Screening crystals that contain lead by longitudinal speed of sound

A longitudinal speed of sound of 3.9 km/s, within 0.1 km/s, is wanted from one of 10 crystals that contain lead. Calculations with LDA in Quantum ESPRESSO test the candidates one after another. The mean atomic mass is already known for each candidate.

| candidate | structure | mean atomic mass (u) |
|---|---|---|
| YPb3S4 | Pm-3m | 105 |
| PbTiO3 | cubic perovskite | 61 |
| Y3PbS4 | Pm-3m | 75 |
| BaPb3Se4 | Pm-3m | 134 |
| PbSe | rock salt | 143 |
| CdPb2S3 | P-3m1 | 104 |
| PbTe | rock salt | 167 |
| LaSnPb2 | P4/mmm | 168 |
| Sc3PbS4 | Pm-3m | 59 |
| Pb4SeS3 | Pm-3m | 125 |

A guide for crystals that contain lead: when the mean atomic mass is higher, the longitudinal speed of sound is mostly lower. Earlier results show this.

BaPb3Se4 is tried first. Its longitudinal speed of sound is 3.4 km/s. The result falls short of the target, so a lower mean atomic mass is needed. Pb4SeS3 has 125 u and gives 3.7 km/s. Since the value is too low, the next candidate has a lower mean atomic mass. That is CdPb2S3, with 104 u. Its result is 3.9 km/s. CdPb2S3 gives 3.9 km/s, close enough to 3.9 km/s. The search ends after three runs.